The question is at which biaxial strain in the (100) plane the volume per atom of HfPtS4 (P2/m) reaches 18.955 Å³, within 0.020 Å³. Calculations with SevenNet-0+D3(BJ) in SevenNet are used to answer it. It should be recorded that runs were possible at -0.75, 0, +0.75 and +1.5 % and at no other settings.

The series began at 0 %, with a result of 18.820 Å³.
The present result is too low, and because stretching a crystal usually gives it more volume, the appropriate side of the range is clear. The next run, at +1.5 %, returned 19.093 Å³.
According to a linear estimate based on the last two runs, the target lies at about +0.74 %. The nearest possible setting is +0.75 %, and it gave 18.953 Å³.
The target is thus met within the tolerance, and the search concludes.